**Adjusting the strain along [1-100] under uniaxial stress to set the density of NaLuS2 (R-3m)**

For NaLuS2 (R-3m), we search for the strain along [1-100] under uniaxial stress that brings the density to 5.06 g/cm³ within 0.01 g/cm³. Each run is a PBEsol calculation in VASP 6.6.1. We can run the calculation at 0, +1.5, +3 and +4.5 %, and at no other setting.

A first run at 0 % yields 5.14 g/cm³. The result so far is too high, and stretching a crystal usually lowers its density. On that basis the search continues with +1.5 %, which returns 5.10 g/cm³.

A straight line through the last two runs reaches the target at about +3.0 %. The nearest available setting is +3 %, which gives 5.06 g/cm³. With this result inside the tolerance, the search is complete. It took three runs in total.